Goal: among 8 bismuth-doped crystals, a crystal with a change in volume per atom of 0.504 % (within 0.090 %). Each candidate was run singly with SevenNet-0 in SevenNet 0.13.0.

The table below records the distance to the site's neighbours of the candidates, taken from earlier calculations.

\begin{tabular}{lrrr}
\hline
candidate & crystal structure & defect & mean distance to neighbours (Å) \\
\hline
SiGe2Sn & P3m1 & Bi-doped, cell of 32 atoms & 2.70 \\
Ag2PdO2 & Immm & Bi-doped, cell of 35 atoms & 2.37 \\
MgTe & zinc blende & Bi-doped, cell of 32 atoms & 2.86 \\
SnSe & rock salt & Bi-doped, cell of 32 atoms & 3.00 \\
PtGe2 & Pnnm & Bi-doped, cell of 24 atoms & 2.83 \\
Sn3PbTe4 & Cmmm & Bi-doped, cell of 32 atoms & 3.18 \\
Cd3TeSe2 & P3m1 & Bi-doped, cell of 24 atoms & 2.82 \\
Zr2TiN3 & I4/mmm & Bi-doped, cell of 30 atoms & 2.49 \\
\hline
\end{tabular}

Previous results for bismuth-doped crystals had shown that the change in volume per atom was mostly smaller where the distance to the site's neighbours was larger. This was used to pick candidates.

The first crystal calculated was Bi-doped Zr2TiN3, with a result of 2.338 %. To bring the value down toward the target, a larger distance to the site's neighbours was tried: Bi-doped MgTe, at 2.86 Å, which gave 0.712 %. Above target, so the search went to Bi-doped SnSe, whose distance to the site's neighbours of 3.00 Å is larger. Result: 0.645 %. Too high, so a crystal with a larger distance to the site's neighbours was taken next: Bi-doped Sn3PbTe4 (distance to the site's neighbours 3.18 Å). It gave 0.489 %. Its result lay within the tolerance, so this was the crystal looked for. The search ended after four runs.